**Candidates from crystals of space group Imm2 for a given net spin moment per atom**

Question: which of 14 crystals of space group Imm2 has a net spin moment per atom of 1.09 μB, within 0.05 μB? The net spin moment per atom is calculated for one candidate at a time, with r2SCAN in VASP. Before these calculations, all structures had been relaxed using PBEsol. Each candidate already has a calculated density of states near the Fermi level. These are:

| candidate | DOS within 0.2 eV of the Fermi level (states/eV per atom) |
|---|---|
| FeNiPd | 0.58 |
| ZrVN2 | 0.22 |
| CoNiPt | 0.75 |
| ZrRuSnPbO6 | 0.23 |
| CoNiCu | 0.94 |
| Nb2CrCN2 | 0.40 |
| Co2NiCu | 0.84 |
| Fe2CoCuB4 | 0.41 |
| FeCoPt | 0.84 |
| Co3Pd | 0.81 |
| HfVN2 | 0.17 |
| CrCd2Ge2 | 0.29 |
| CoNi2Pt2 | 0.93 |
| TiSi2SnC2 | 0.36 |

For crystals of space group Imm2, earlier results link a higher density of states near the Fermi level with a larger net spin moment per atom in most cases. Candidates are picked with this in mind.

The first calculation, for Fe2CoCuB4, gives 0.28 μB.

The result lies below the target. The next candidate therefore has a higher density of states near the Fermi level: Co2NiCu, at 0.84 states/eV per atom, which gives 1.06 μB.

This is the crystal that was looked for, so the search stops here.